### Screening crystals of three elements for a wanted bulk modulus

Using the unnamed code with r2SCAN+D4, candidates among 9 crystals of three elements are calculated one by one until one has a bulk modulus of 86.89 GPa, within 4.00 GPa.

Each candidate already has a calculated mean nearest-neighbour distance. These are:

| candidate | structure | mean nearest-neighbour distance (Å) |
|---|---|---|
| ZnCdO2 | P3m1 | 2.0097 |
| Na3SI | Pm-3m | 2.8495 |
| BiSbSe3 | R3m | 2.8599 |
| MgHg3S4 | P3m1 | 2.5152 |
| In3Sb2As | I-4m2 | 2.7462 |
| Rb4Br3Cl | Im-3m | 3.5213 |
| Al4AsP3 | Amm2 | 2.3746 |
| CsS2O6 | R-3m | 1.8196 |
| K3SI | R3 | 3.1534 |

Earlier results for crystals of three elements show that those with a larger mean nearest-neighbour distance mostly have a lower bulk modulus. This guides the choice. Run 1 is Na3SI. Result: 21.25 GPa. To bring the value up, ZnCdO2 is chosen (mean nearest-neighbour distance 2.0097 Å, smaller). Result: 122.56 GPa. Drawing a straight line through the two latest points gives a mean nearest-neighbour distance of roughly 2.3054 Å. Al4AsP3, with 2.3746 Å, is nearest and yields 88.52 GPa. That matches. Search done after three runs.